This memo reports a search among 10 crystals of space group I4_1/amd for one with a formation energy of -2.99 eV/atom, to within 0.06 eV/atom. Candidates are calculated one after another with MACE-MPA-0 using MACE.

From earlier calculations, the mean nearest-neighbour distance of each candidate is:

\begin{tabular}{lr}
\hline
candidate & mean nearest-neighbour distance (Å) \\
\hline
TiNb & 2.836 \\
TaAlO4 & 1.798 \\
CoNiSi4 & 2.328 \\
MgCuO2 & 2.038 \\
CoPdSi4 & 2.360 \\
CoPtSi4 & 2.370 \\
Al2Co & 2.459 \\
ZnAu2O4 & 2.017 \\
TaW & 2.805 \\
NbMo & 2.793 \\
\hline
\end{tabular}

Guided by earlier results for crystals of space group I4_1/amd, where a larger mean nearest-neighbour distance mostly came with a higher formation energy, the search picks candidates accordingly.

The first candidate is CoNiSi4, and its formation energy comes out as -0.45 eV/atom.

That is too high, so a crystal with a smaller mean nearest-neighbour distance is next: ZnAu2O4, with a mean nearest-neighbour distance of 2.017 Å. It gives -0.53 eV/atom.

With the result too high, the search moves to TaAlO4, whose mean nearest-neighbour distance is 1.798 Å, a smaller value. It yields -3.00 eV/atom.

The crystal meets the requirement, so no further candidates are checked. Total: three runs.